Among 10 films with (11-20) faces, one with a surface energy of 0.5 J/m² ± 0.1 J/m² is to be found. PET-OMAD-S calculations in UPET are made for one candidate at a time.

From earlier calculations, the following values of mean nearest-neighbour distance are available for the candidates:

| candidate | crystal structure | film | mean nearest-neighbour distance (Å) |
|---|---|---|---|
| In3SbAsP(11-20) | P3m1 | 6.5 Å | 2.6166 |
| HfMoN2(11-20) | P-6m2 | 8.8 Å | 2.1024 |
| V2Ru3Ge2(11-20) | R3m | 8.3 Å | 2.4382 |
| CaSi2(11-20) | CdI2 type | 11.6 Å | 2.5906 |
| HfTiCN(11-20) | R3m | 4.7 Å | 2.1129 |
| Y2ScGaN4(11-20) | R3m | 4.9 Å | 2.1062 |
| CuRhO2(11-20) | R-3m | 4.6 Å | 1.8354 |
| CuAg(11-20) | R-3m | 9.6 Å | 2.5800 |
| CsCd4As3(11-20) | R-3m | 6.7 Å | 2.7732 |
| WN(11-20) | WC type | 7.1 Å | 2.1153 |

Previous calculations on films with (11-20) faces mostly show a lower surface energy for those with a larger mean nearest-neighbour distance. The search was guided accordingly.

First, HfTiCN(11-20) is tried, giving 3.5 J/m².

Since the value is too high, a larger mean nearest-neighbour distance is looked for. CsCd4As3(11-20) (2.7732 Å) is chosen and gives 0.4 J/m².

With this, the sought crystal is found, and no further candidates were calculated.